Searching crystals that contain sulfur for a target minimum direct gap

This page records a search among 10 crystals that contain sulfur for a minimum direct gap of 2.07 eV (tolerance 0.07 eV). Calculations were done one by one with r2SCAN in VASP 6.6.1. All structures come from an earlier relaxation with PBEsol.

The candidates, with their known mean atomic mass:

| candidate | structure | mean atomic mass (u) |
|---|---|---|
| AlAgSeS | I2_12_12_1 | 61.5 |
| Rb2GeS3 | C2/m | 56.6 |
| MgCdS2 | P4/mmm | 50.2 |
| MgZn3Se2S2 | Amm2 | 55.3 |
| KYS2 | R-3m | 48.0 |
| TiPbS3 | P4mm | 70.2 |
| Zn2SeS | P-4m2 | 60.4 |
| Sn3TeSe4S | Cm | 92.4 |
| Mg3Hg2Se3S2 | R3m | 77.5 |
| Zr2CdHgS6 | R32 | 68.8 |

The choice follows a trend seen earlier among crystals that contain sulfur, where a higher mean atomic mass mostly goes with a smaller minimum direct gap.

I started with Zn2SeS, which gives 2.23 eV.

That is too high, so next is a crystal with a higher mean atomic mass: Zr2CdHgS6, with 68.8 u. It gives 1.57 eV.

The linear estimate from the last two points gives a mean atomic mass of about 62.4 u. Of the remaining crystals, AlAgSeS comes closest at 61.5 u, with 2.10 eV.

That is close enough to 2.07 eV, so the search ends with this crystal.